The task is to find, among 12 point defects in crystals that contain oxygen, one with a change in volume per atom of 8.91 % (within 0.30 %). Candidates are calculated one by one using HSE06 in the unnamed code. Earlier calculations give the distance to the site's neighbours for each candidate:

```
candidate   crystal structure                      defect  mean distance to neighbours (Å)
LiNbO2               P6_3/mmc  Se-doped, cell of 32 atoms                           2.4338
LaVO4                  P2_1/c  Nb-doped, cell of 24 atoms                           1.8407
CdSnO3                   Pnma  Bi-doped, cell of 40 atoms                           2.1675
MgAl2O4                  Cmcm   P-doped, cell of 70 atoms                           2.2495
Mg2V2O7                  C2/m   P-doped, cell of 33 atoms                           2.1939
ZnO                  wurtzite  Sb-doped, cell of 36 atoms                           2.1728
BaNi2As2O8                R-3   P-doped, cell of 52 atoms                           1.5468
CaWO4                  I4_1/a                    12.5% Bi                           2.4617
LaTiO3                   Pnma                     8.33% F                           2.1815
CuScO2               P6_3/mmc  Se-doped, cell of 32 atoms                           2.2669
CdO                 rock salt                    12.5% As                           2.5429
Y2O3                    P-3m1  Se-doped, cell of 45 atoms                           2.7481
```

Earlier results for point defects in crystals that contain oxygen show that those with a larger distance to the site's neighbours mostly have a larger change in volume per atom. We use this to choose the next candidate.

1. Candidate one is P-doped Mg2V2O7, which gives 4.77 %.
2. The last result sits below the target. Next comes CdO with 12.5% As, with its larger distance to the site's neighbours of 2.5429 Å, and it gives 9.11 %.

Found it after two runs. The search ends.